This search aims to find which of 8 crystals of space group Pnma reaches a maximum atomic spin moment of 7.05 μB, to within 0.10 μB. The calculations use PBE+U in VASP, one crystal after another.

For every candidate, the volume per atom is known from previous calculations, as the following table shows.

| candidate | volume per atom (Å³) |
|---|---|
| GdCu5Pt | 15.4 |
| NaGdGeO4 | 14.8 |
| LiCrCO4 | 9.7 |
| LiCrAsO4 | 11.6 |
| GdGaCo | 21.1 |
| EuCdNi2Cu3 | 15.9 |
| MnTl2O3 | 16.1 |
| Ca2GdGaAs3 | 25.1 |

In earlier calculations on crystals of space group Pnma, a larger volume per atom has mostly been accompanied by a larger maximum atomic spin moment, which gives the search a sensible direction.

For GdCu5Pt, the first crystal tried, the result is 6.91 μB.

Being too low, the result points towards a larger volume per atom, so EuCdNi2Cu3 is tried next. Its volume per atom is 15.9 Å³, and it yields 6.69 μB.

With EuCdNi2Cu3, the value went the wrong way, which shows that the volume per atom is not the only thing that matters. Even so, the search carries on. Since the value is below the target, the search moves to a crystal with a larger volume per atom, namely MnTl2O3 (16.1 Å³), which gives 3.31 μB.

MnTl2O3 breaks the rule of thumb by moving away from the target, so more than the volume per atom must be at work. The search continues nonetheless. Since the value is below the target, the search moves to a crystal with a larger volume per atom, namely Ca2GdGaAs3 (25.1 Å³), which gives 7.02 μB.

This is within the tolerance of the target value, so this crystal is the answer.